For VGeBC (R3m), the density of states near the Fermi level should be 0.522 states/eV per atom, within 0.004 states/eV per atom. Which number of layers gives this? LDA calculations in CP2K are used to find out. The geometries used here were relaxed with another method, PBE+D3(BJ). We can run the calculation at 1, 2, 3 and 4 layers only.

At 1 layer, the first run gives 0.436 states/eV per atom.

Run one used an end setting and came out too low. That leaves settings on one side only. Next is 3 layers, which gives 0.523 states/eV per atom.

This is within the tolerance of the target value. We stop here after two runs.